Screening crystals that contain palladium for a given density

The aim is to find, among 11 crystals that contain palladium, one with a density of 7.87 g/cm³ to within 0.30 g/cm³. Each candidate is calculated in turn with LDA in GPAW. The mean atomic masses of the candidates, known in advance, are:

```
candidate             mean atomic mass (u)
PdPt3Si2Ge2 (Pm)                       112
PdPtS2 (I4_122)                         91
CoPdSi4 (P4/mmm)                        46
Co2PdS4 (spinel)                        50
NiPdSn2 (Pmn2_1)                       101
AlPd (P2_13)                            67
CoPdSiGe (Pmn2_1)                       67
ScPd2Sn (Heusler)                       94
VPd2 (Immm)                             88
PdPt3Si3Ge (Pm)                        106
Al2Pd (antifluorite)                    53
```

Candidates are chosen using a trend seen in earlier results for crystals that contain palladium. Those with a higher mean atomic mass mostly show a higher density.

We begin with VPd2, which gives 10.81 g/cm³.

The result exceeds the target. We move to a lower mean atomic mass and take Al2Pd (53 u), which yields 5.34 g/cm³.

The value is short of the target, so we pick AlPd, whose mean atomic mass is higher at 67 u. The calculation gives 7.94 g/cm³.

With this, the crystal that was looked for is found.